For Rh (hcp), which strain along [0001] under uniaxial stress brings the density to 12.464 g/cm³, within 0.007 g/cm³? We calculate it with MEAM, using LAMMPS. The available runs are at -1, -0.5, 0, +0.5 and +1 % only.

The first run, at -1 %, gives 12.518 g/cm³. The current value is too high, and stretching a crystal usually lowers its density. So the next run uses -0.5 %. The result is 12.481 g/cm³. We moved toward the target but not far enough. The next run, at 0 %, gives 12.444 g/cm³. -0.5 % and 0 % are neighbouring settings, and the target of 12.464 g/cm³ lies between their results. Neither result is within the tolerance, though. The closer one is -0.5 %, at 12.481 g/cm³. A straight line between the two results reaches 12.464 g/cm³ at about -0.27 %.